Our target is a mean nearest-neighbour distance of 2.010 Å for AlNi3C (Pm-3m), with a tolerance of 0.001 Å. The quantity to vary is the strain along [110] under uniaxial stress. Calculations are done with PBEsol in VASP. Only the settings 0, +1.5, +3 and +4.5 % are available for the calculations.

We begin at 0 %. The result is 2.019 Å. The first setting lies at the end of the range. Its value is too high. So the search continues on the one side that is left, with +1.5 %. This gives 2.015 Å. We draw a straight line through the last two results. It meets the target near +3.4 %. We run at +3 %, the closest setting, and get 2.012 Å. The linear estimate is +4.0 %. Of the available settings, +4.5 % is nearest. It yields 2.010 Å. The result agrees with the target 2.010 Å within the tolerance. We stop after four runs.